**Search for a specified surface energy in films that contain indium**

Which of 14 films that contain indium has a surface energy of 0.13 J/m², within 0.03 J/m²? We answer this by calculating the surface energy of one candidate after another with PBEsol in VASP 6.6.1. Values of mean nearest-neighbour distance for all candidates, known from earlier calculations, are collected in the table below.

```
candidate,crystal structure,film,mean nearest-neighbour distance (Å)
In3Sb2As(100),I-4m2,9.0 Å,2.73
InBr(010),Cmcm,12.1 Å,2.98
GaIn2Sb2As(010),Imm2,19.9 Å,2.62
Al2InAsP2(100),Imm2,6.0 Å,2.39
Al2GaInSb4(010),Cm,11.0 Å,2.67
In2Ni3Sb2(001),C2/m,14.9 Å,2.52
MgIn2(010),C2/m,4.3 Å,3.10
In5AsP2N2(100),I-4m2,5.9 Å,2.31
KInS2(11-20),R-3m,3.9 Å,2.66
GaInO3(10-10),P6_3/mmc,8.6 Å,1.97
AlInP2(11-20),P3m1,6.0 Å,2.39
Ga2In2SbAs3(11-20),R3m,6.4 Å,2.54
AlIn2N3(010),Imm2,20.3 Å,1.97
BaIn2SiGe(100),I4mm,6.9 Å,2.87
```

The choice of candidates follows a trend from earlier results for films that contain indium: a larger mean nearest-neighbour distance mostly comes with a lower surface energy. In3Sb2As(100) is calculated first and gives a surface energy of 0.45 J/m². This is above the target, so a crystal with a larger mean nearest-neighbour distance is next: InBr(010), with 2.98 Å. It gives 0.12 J/m². With a result matching 0.13 J/m², this crystal is the one sought, identified after two runs.